Here the biaxial strain in the (0001) plane is varied until the in-plane stress of TaCr5N6 (P-6m2) lies within 1.000 GPa of 6.348 GPa. Every run uses MACE-MPA-0 and the program MACE. It should be borne in mind that the computations are limited to -3, -1.5, +1.5 and +3 %.

The first run, at -3 %, gives -14.492 GPa. It is known that more stretching needs more tensile stress. With the present result too low, that points us towards +1.5 %, and the calculation there gives 6.553 GPa. This lies within the tolerance, so we are finished after two runs.